We now ask at which pressure the lattice parameter a of HgTe (rock salt) reaches 5.996 Å, to within 0.006 Å, and we answer this with calculations using PBEsol in Quantum ESPRESSO 7.5. Here the choice is limited: a run can be performed at 0, 1, 2, 3 and 4 GPa, and at no other setting.

Starting at 3 GPa, we obtain 5.920 Å. So far the result is too low. Physics tells us that pressure usually shortens the lattice parameters, and following that hint we move to 1 GPa, where the value comes out at 5.976 Å. By a linear estimate from the last two runs, the target should lie at about 0.3 GPa. The run at 0 GPa, the nearest setting available, gives 6.008 Å. No available setting meets the target of 5.996 Å. It lies between the results for 0 GPa and 1 GPa, which are neighbours, but both miss the tolerance. Of these, 0 GPa comes closest with 6.008 Å, and linear interpolation places the target at about 0.4 GPa.

For reference, the runs discussed above are gathered in the following table in the order in which they were made.

```
pressure (GPa)  a (Å)
3               5.920
1               5.976
0               6.008
```